The task is to find, among 13 crystals of space group I4/mmm, one with an effective hole mass of 0.28 mₑ, within 0.07 mₑ. Candidates are calculated one by one with r2SCAN in VASP.

The table lists the minimum direct gap of each candidate from earlier calculations.

| candidate | minimum direct gap (eV) |
|---|---|
| Zr2Pb3O7 | 2.47 |
| SrO2 | 3.49 |
| Ca2GeO4 | 4.44 |
| Ti2Pb3O7 | 2.21 |
| Sc2TeO2 | 2.03 |
| SrS2 | 2.08 |
| Cs2SiCl2F4 | 6.21 |
| GaIn2N3 | 1.37 |
| Ca2ZrO4 | 3.96 |
| Li2As2C | 0.98 |
| Ca2ZnAs2 | 1.21 |
| La2Ag2Si3O10 | 1.93 |
| SrSe2 | 1.17 |

Earlier work on crystals of space group I4/mmm links minimum direct gap to effective hole mass. A larger minimum direct gap mostly comes with a larger effective hole mass. The choice of candidates follows this.

For the first candidate, Zr2Pb3O7, the effective hole mass is 0.57 mₑ. Too high. Next comes La2Ag2Si3O10, whose minimum direct gap is smaller at 1.93 eV. Its result is 1.96 mₑ. With La2Ag2Si3O10, the value went the wrong way. The minimum direct gap alone does not decide the outcome. We go on. Since the result is too high, the next choice is Li2As2C, with a smaller minimum direct gap of 0.98 eV. The calculation gives 0.28 mₑ. This is within the tolerance. The search is complete.